**Search among point defects in crystals that contain platinum for a chosen defect formation energy**

The target is a defect formation energy of 1.53 eV, with a tolerance of 0.10 eV. The candidates are 12 point defects in crystals that contain platinum. The defect formation energy comes from PET-OMAD-S calculations in UPET, one crystal at a time.

The maximum shifts of a host atom of the candidates come from earlier calculations. They are as follows.

```json
[
  {"candidate": "LaPt2Si", "crystal structure": "R-3m", "defect": "Si vacancy, cell of 31 atoms", "max. shift of a host atom (Å)": 0.138},
  {"candidate": "Zr2TiPtSi4", "crystal structure": "Pm", "defect": "Ti vacancy, cell of 31 atoms", "max. shift of a host atom (Å)": 0.214},
  {"candidate": "Al4CuPt3", "crystal structure": "R3", "defect": "Cu vacancy, cell of 31 atoms", "max. shift of a host atom (Å)": 0.098},
  {"candidate": "Al6CuPt2", "crystal structure": "P-3m1", "defect": "Cu vacancy, cell of 35 atoms", "max. shift of a host atom (Å)": 0.071},
  {"candidate": "Al4CuPt", "crystal structure": "I422", "defect": "Al-on-Pt antisite, cell of 24 atoms", "max. shift of a host atom (Å)": 0.115},
  {"candidate": "NiPd2PtSi4", "crystal structure": "Pm", "defect": "Pd-on-Pt antisite (site 2 of 2), cell of 32 atoms", "max. shift of a host atom (Å)": 0.026},
  {"candidate": "NbPt2Si3", "crystal structure": "Pmc2_1", "defect": "Si vacancy (next to 2 Nb, 4 Pt and 2 Si), cell of 23 atoms", "max. shift of a host atom (Å)": 0.175},
  {"candidate": "YPtSb", "crystal structure": "half-Heusler", "defect": "Pt vacancy, cell of 23 atoms", "max. shift of a host atom (Å)": 0.146},
  {"candidate": "Ga3Pt5", "crystal structure": "Cmmm", "defect": "Pt vacancy (next to 6 Ga and 7 Pt), cell of 31 atoms", "max. shift of a host atom (Å)": 0.178},
  {"candidate": "PdPtSi2", "crystal structure": "P2_1/m", "defect": "Pd vacancy, cell of 31 atoms", "max. shift of a host atom (Å)": 0.217},
  {"candidate": "PtRu3", "crystal structure": "Cu3Au type", "defect": "Pt-on-Ru antisite, cell of 32 atoms", "max. shift of a host atom (Å)": 0.026},
  {"candidate": "PdPtSi", "crystal structure": "half-Heusler", "defect": "Pd-on-Pt antisite, cell of 24 atoms", "max. shift of a host atom (Å)": 0.015}
]
```

Earlier data on point defects in crystals that contain platinum link the maximum shift of a host atom to the defect formation energy. A larger maximum shift of a host atom there mostly means a higher defect formation energy. This directs the search.

The search starts with the Al-on-Pt antisite in Al4CuPt. The result is 2.42 eV. Above the target. The search turns to the Pd-on-Pt antisite in NiPd2PtSi4, whose maximum shift of a host atom is 0.026 Å, a smaller value. Its result is 0.25 eV. The last two points, joined by a straight line, reach the target near a maximum shift of a host atom of 0.078 Å. The Cu vacancy in Al6CuPt2 is the nearest candidate left (0.071 Å). It gives 1.48 eV. The crystal meets the target. No further candidates are needed.